# Finding the pressure at which LaIrGe3 (I4mm) reaches a chosen minimum optical phonon frequency

In this exercise we ask at which pressure the minimum optical phonon frequency of LaIrGe3 (I4mm) reaches 94.22 cm⁻¹, within 0.40 cm⁻¹. We answer the question with PBE calculations in CP2K 2026.2. The calculations in this exercise can only be run at the following settings: 0, 2, 4 and 6 GPa.

We begin with a run at 0 GPa, which gives 85.63 cm⁻¹. Run one took an extreme setting and fell short. Settings on one side are all that is left. Trying 2 GPa gives 88.90 cm⁻¹. A linear estimate from the last two runs puts the target at roughly 5.3 GPa. The nearest setting available is 6 GPa, which gives 94.04 cm⁻¹. This result is within the tolerance, which completes the search.